Using VASP with HSE06, the search determines the thickness of a film with (11-20) faces at which the minimum direct gap of CdZnS2 (R3m) equals 3.083 eV, within a tolerance of 0.030 eV. Structural relaxation was carried out earlier with PBEsol, and the relaxed structures served as input for these calculations. No runs can be made between the listed settings, which are 3.9, 5.9, 7.9 and 9.8 Å.

The search begins at 7.9 Å, where the calculation gives 3.179 eV. Because the result is too high and one run cannot tell which way to go, 3.9 Å is tried as a second setting, giving 3.603 eV. The last step moved the value the wrong way, so the next run is at 9.8 Å, on the other side, and gives 3.066 eV. This result lies within the tolerance around the target of 3.083 eV, so the search stops here after three runs.